## NaTaO3 (cubic perovskite): adjusting pressure to reach a prescribed minimum direct gap

Calculations with HSE06@PBE, performed in GPAW 26.7.0, are used to determine the pressure at which the minimum direct gap of NaTaO3 (cubic perovskite) equals 4.911 eV to within 0.007 eV. The geometries were taken from an earlier relaxation with LDA. Calculations are available only at the following settings: 0, 4, 8 and 16 GPa.

The search begins at 16 GPa, where the result is 4.992 eV. The initial calculation was made at an extreme setting and produced a value above the target. This leaves only settings on one side, and the search proceeds to 4 GPa, for which the result is 4.930 eV. According to a linear estimate based on the last two runs, the target should be met at about 0.3 GPa. At 0 GPa, the nearest setting that can be used, the result is 4.897 eV. Although 4.911 eV lies between the results for 0 GPa and 4 GPa, which are adjacent among the available settings, neither result falls within the tolerance. Of the two, 0 GPa comes closest, with 4.897 eV. Interpolating linearly gives an estimate of about 1.7 GPa.